Search among 10 films with (11-20) faces for a surface energy of 0.20 J/m² within 0.05 J/m², calculating one candidate at a time with PET-OMat-S in UPET 0.3.1.

From earlier calculations, the candidates have the following mean nearest-neighbour distances.

```
candidate           crystal structure    film  mean nearest-neighbour distance (Å)
Ti2Al3Co3(11-20)                  R3m   4.1 Å                                2.444
Pb5TeSeS3(11-20)                  R3m   8.6 Å                                2.823
CoPtO2(11-20)                    R-3m   8.4 Å                                1.932
GaInSe3(11-20)                    R3c  13.6 Å                                2.459
MgSc2N(11-20)                P6_3/mmc   4.8 Å                                2.336
VN(11-20)                     WC type   4.1 Å                                1.955
Fe2Ni2AsP(11-20)                 R-3m   7.4 Å                                2.246
Zn4CdSe5(11-20)                   R3m   4.1 Å                                2.424
Al2GaIn2Sb5(11-20)                R3m   6.8 Å                                2.742
Bi(11-20)                        R-3m  11.5 Å                                3.018
```

Among films with (11-20) faces, a larger mean nearest-neighbour distance has mostly gone with a lower surface energy in earlier results. The choice follows this. Start with Ti2Al3Co3(11-20). Its surface energy is 1.44 J/m². To bring the result down, Pb5TeSeS3(11-20) was tried, having a larger mean nearest-neighbour distance of 2.823 Å. It gives 0.21 J/m². It is within tolerance, so this is the crystal sought.